Searching crystals of space group P-3m1 for a chosen maximum zone-centre phonon frequency without LO shift

Our goal is a maximum zone-centre phonon frequency without LO shift of 592.20 cm⁻¹, within 20.00 cm⁻¹, among 12 crystals of space group P-3m1. We compute the maximum zone-centre phonon frequency without LO shift of one candidate after another with revPBE in SIESTA.

From earlier calculations, each candidate has the following volume per atom:

```
candidate  volume per atom (Å³)
CrMoN2                    9.256
TiMoN2                   10.039
Al2Cu                    14.929
CoCu2                    11.912
YIn2N3                   13.964
Al2Ni                    13.986
RuMoN2                   10.142
VMoN2                     9.531
Li2ScAlO4                11.700
Al2Ru                    15.184
AlMoN2                    9.457
ScAlCu2O4                11.897
```

Among crystals of space group P-3m1, a larger volume per atom mostly goes with a lower maximum zone-centre phonon frequency without LO shift, according to earlier results. This guides our next pick. We start with Al2Ru, whose maximum zone-centre phonon frequency without LO shift comes out at 342.96 cm⁻¹. Too low. A smaller volume per atom should help, so we try CoCu2 (11.912 Å³) and get 221.74 cm⁻¹. Against the rule of thumb, CoCu2 leaves us further from the target, which shows the limits of the volume per atom as a guide. Since the value lies below the target, we move to a smaller volume per atom and take CrMoN2, at 9.256 Å³. It yields 618.98 cm⁻¹. Linear estimate: a volume per atom of about 9.435 Å³. Among the remaining crystals, AlMoN2 (9.457 Å³) comes nearest, and its result is 693.48 cm⁻¹. AlMoN2 goes the wrong way. The rule of thumb fails here, and other factors besides the volume per atom matter. Since the value lies above the target, we move to a larger volume per atom and take RuMoN2, at 10.142 Å³. It yields 513.27 cm⁻¹. We fit a straight line to the last two results and read off a volume per atom of about 9.842 Å³. Next is TiMoN2, whose volume per atom of 10.039 Å³ is closest. It gives 581.45 cm⁻¹. With this crystal the search is complete after six runs, since it is the one we are looking for.